We seek, among 10 crystals of space group P-4m2, a crystal with a minimum direct gap of 0.53 eV. A deviation of 0.10 eV is accepted. Each candidate is calculated separately with r2SCAN+rVV10, using VASP.

Earlier calculations give the formation energy for every candidate. The following table lists them.

| candidate | formation energy (eV/atom) |
|---|---|
| Ga2SbP | -0.275 |
| SiGeSn2 | 0.096 |
| LiAlBr4 | -1.300 |
| HgPbSe2 | -0.257 |
| CdCl2 | -1.281 |
| Zr3HfO8 | -3.867 |
| Zr3HfS8 | -1.641 |
| Zr3HfSe8 | -1.274 |
| Si2GeSn | 0.129 |
| Al2AsP | -0.663 |

For crystals of space group P-4m2, earlier results indicate that the formation energy and the minimum direct gap tend to move in opposite directions. This informs which candidate to try.

A first calculation, for CdCl2, gives a minimum direct gap of 3.34 eV.

The value is too high. A higher formation energy is called for, so Si2GeSn comes next (0.129 eV/atom). The result is 0.45 eV.

With this result the target is met. The search ends here.